Screening the volume per atom of crystals with the antifluorite structure that contain ruthenium

Which of 9 crystals with the antifluorite structure that contain ruthenium reaches a volume per atom of 19.64 Å³, to within 0.20 Å³? Candidates are calculated in turn with PBE in the unnamed plane-wave code. Known values of mean atomic mass for the candidates are as follows.

```
candidate,mean atomic mass (u)
Ru2Sb,107.97
Ru2S,78.07
Co2Ru,72.98
Ag2Ru,105.60
Fe2Ru,70.92
Ru2C,71.38
Ru2Mo,99.36
Ta2Ru,154.32
Ni2Ru,72.82
```

The choice is guided by earlier results for crystals with the antifluorite structure that contain ruthenium: in these, a higher mean atomic mass mostly comes with a larger volume per atom.

1. The first candidate is Ru2Sb, with a volume per atom of 18.57 Å³.
2. The value is too low, which points to a higher mean atomic mass. The next candidate, Ta2Ru at 154.32 u, gives 19.52 Å³.

With this result the crystal sought is found, and no further candidates are examined.